Among crystals of space group Immm: which crystal has the formation energy we need

The task: among 13 crystals of space group Immm, find one whose formation energy is -0.45 eV/atom, within 0.09 eV/atom. We run PBEsol in the unnamed code for one crystal at a time.

Earlier calculations give the mean nearest-neighbour distance of each candidate. Here they are.

\begin{tabular}{lr}
\hline
candidate & mean nearest-neighbour distance (Å) \\
\hline
PdRh2 & 2.6722 \\
SrMg2O3 & 2.1225 \\
HfTa6C7 & 2.2217 \\
K5NaMnCl8 & 2.7865 \\
Mg3ZnF8 & 1.9976 \\
Y2TaP3O & 2.3858 \\
Mg2SnS3 & 2.6138 \\
Ba2SrCaO8 & 1.8435 \\
SiGe3Sn4O16 & 1.8961 \\
Lu2Se3 & 2.7668 \\
CoIr2Si6 & 2.3378 \\
Ba3LaPb2 & 3.4812 \\
V3CN2 & 2.0196 \\
\hline
\end{tabular}

To choose, we use what earlier results show for crystals of space group Immm. Those with a larger mean nearest-neighbour distance mostly have a higher formation energy as well.

We begin with SiGe3Sn4O16 and get -1.80 eV/atom. We are below the target. So we look for a larger mean nearest-neighbour distance. Mg2SnS3, at 2.6138 Å, gives -1.08 eV/atom. The result is too low. We move to a larger mean nearest-neighbour distance and take K5NaMnCl8 (2.7865 Å). It gives -1.79 eV/atom. The result for K5NaMnCl8 moved away from the target. That goes against the rule of thumb. So the mean nearest-neighbour distance is not all that counts. The search goes on. We are below the target. So we look for a larger mean nearest-neighbour distance. Ba3LaPb2, at 3.4812 Å, gives -0.45 eV/atom. It meets the target within the tolerance. We have found our crystal.